The task here is to find the pressure at which In2SbP (P3m1) has a lattice parameter a of 4.307 Å, allowing 0.005 Å either way. The calculations use LDA in GPAW. I can only run the calculation at the following settings: 0, 1, 2, 3 and 4 GPa.

The first run, at 3 GPa, gives 4.238 Å. My result is too low at this point. Since pressure usually shortens the lattice parameters, the next setting should be 1 GPa. It gives 4.285 Å.

If I draw a straight line through the last two results, it meets the target near 0.1 GPa. I run the closest available setting, 0 GPa, and obtain 4.310 Å. With this I have reached 4.307 Å within the tolerance, after three runs in all.